# Finding the biaxial strain in the (001) plane that gives Hf3Co2Si3 (Cmcm) a chosen density

Using PET-MAD-S 1.6 in UPET, we vary the biaxial strain in the (001) plane for Hf3Co2Si3 (Cmcm) until its density comes to 10.40 g/cm³, within 0.02 g/cm³. We can run the calculations at -1, 0, +1 and +2 %, and at no other settings.

The first run, at 0 %, gives 10.25 g/cm³. Because stretching a crystal usually lowers its density, a value that is too low calls for -1 % next. This run gives 10.40 g/cm³. That meets the target: at -1 %, the result is 10.40 g/cm³, after two runs in all.